We search 12 films with (10-10) faces that contain selenium for an ionisation energy of 5.780 eV, within 0.040 eV. Each candidate needs its own calculation. These use PBE in VASP 6.6.1.

Previous calculations provide the mean nearest-neighbour distance for all candidates. They are listed in the following table.

| candidate | crystal structure | film | mean nearest-neighbour distance (Å) |
|---|---|---|---|
| Zn2SeS(10-10) | P6_3mc | 3.4 Å | 2.30 |
| CdSe(10-10) | wurtzite | 11.4 Å | 2.63 |
| MgZnSe2(10-10) | P6_3mc | 10.8 Å | 2.46 |
| CdPbSeS(10-10) | P6_3mc | 7.1 Å | 2.66 |
| Zn4SeS3(10-10) | – | 13 Å, Se at the surface | 2.35 |
| Mg2TeSe(10-10) | – | 7 Å, Se at the surface | 2.83 |
| MgCdSe2(10-10) | P6_3mc | 3.7 Å | 2.54 |
| Pb4SeS3(10-10) | R-3m | 4.9 Å | 2.78 |
| Mg3Te2Se(10-10) | P6_3mc | 3.9 Å | 2.63 |
| Pb3Te2Se(10-10) | P-3m1 | 7.9 Å | 3.00 |
| Cd3Te2Se(10-10) | – | 12 Å, Se at the surface | 2.74 |
| MgCd2Se3(10-10) | P6_3mc | 3.8 Å | 2.57 |

Earlier results for films with (10-10) faces that contain selenium show a trend. Those with a larger mean nearest-neighbour distance mostly have a lower ionisation energy. We use this to choose the next candidate.

Pb3Te2Se(10-10) is calculated first. Its ionisation energy is 4.673 eV.

We are below the target. Next is Zn4SeS3(10-10), with a smaller mean nearest-neighbour distance of 2.35 Å. Its result is 5.539 eV.

Too low. We move to a smaller mean nearest-neighbour distance and choose Zn2SeS(10-10) (2.30 Å). The result is 5.771 eV.

This is the crystal we were looking for. The search stops here.